Finding the share of Sn replaced by Zr that gives SnO2 (Pa-3) a chosen longitudinal speed of sound

The aim is to find the share of Sn replaced by Zr for which SnO2 (Pa-3) has a longitudinal speed of sound of 7.320 km/s, with a tolerance of 0.090 km/s. Each run is a calculation with rigid-ion Morse in LAMMPS. Calculations are available only at the following settings: 0, 25, 50, 75 and 100 %.

Starting at 25 %, we obtain 7.699 km/s. The result is above the target. A single run does not tell us the direction, so a second one follows at 0 %, giving 7.319 km/s. Since this is within the tolerance, the search is complete. For an exact value of 7.320 km/s, interpolation between the runs gives about 0.1 %.